Target: a density of states near the Fermi level of 0.66 states/eV per atom, within 0.01 states/eV per atom, among 12 crystals that contain niobium. Each candidate is calculated in turn with AM05 in VASP 6.6.1. The table below lists the mean nearest-neighbour distance of each candidate, taken from earlier calculations.

\begin{tabular}{lrr}
\hline
candidate & structure & mean nearest-neighbour distance (Å) \\
\hline
Ta3NbWMo3 & Cmm2 & 2.741 \\
TiNbAl2Ru4 & P4/mmm & 2.623 \\
Ti2NbGe6 & C222 & 2.651 \\
Zr2NbN3 & P-3m1 & 2.242 \\
ScNbSi4 & I4/mmm & 2.581 \\
NbN & wurtzite & 1.984 \\
Nb2CS & P6\_3/mmc & 2.298 \\
TaNb3W4 & Cmmm & 2.732 \\
Ta2NbMoP4 & P3m1 & 2.486 \\
TaNbCoRu5 & Pmm2 & 2.664 \\
NbAlPC & P3m1 & 2.107 \\
TiNbPC & P4/mmm & 2.325 \\
\hline
\end{tabular}

For crystals that contain niobium, earlier results link a larger mean nearest-neighbour distance to a higher density of states near the Fermi level in most cases. The choice of candidates follows that trend.

NbAlPC was calculated first and gives 0.35 states/eV per atom.

Next, Ta2NbMoP4, picked for its larger mean nearest-neighbour distance of 2.486 Å because the last value was too low. It returns 0.31 states/eV per atom.

The result for Ta2NbMoP4 moved away from the target, against the rule of thumb, so mean nearest-neighbour distance is not all that counts. The search continues. With the result too low, the search moves to Ta3NbWMo3, whose mean nearest-neighbour distance is 2.741 Å, a larger value. It yields 0.66 states/eV per atom.

Since this crystal fits, the search stops after three runs.